Target: a Young's modulus of 45.8 GPa, within 10.0 GPa, among 12 crystals of space group Cm. Each candidate is calculated separately with PET-OMat-S in UPET. The table lists the volume per atom of each candidate, known from previous calculations.

```
candidate	volume per atom (Å³)
MgCd3Se2S2	27.171
AlInBAs3	21.615
GaIn2AsP2	25.559
MnCr2CoB2	9.010
Cd3TeSeS	30.555
Si3GeSn4	28.353
Y3Sc4N7	12.950
Mg6Te5S	32.322
Al5Co4Au	13.674
W3Si5Ge	13.954
Al3In3As4P2	25.366
AlWMo2N4	12.311
```

The choice leans on earlier results for crystals of space group Cm, where a larger volume per atom has mostly meant a lower Young's modulus. Candidate 1 is MnCr2CoB2, with a Young's modulus of 369.1 GPa. Too high. Going to a larger volume per atom, I picked Cd3TeSeS (30.555 Å³), which gives 40.7 GPa. This result fits, so this crystal is the answer and the search ends.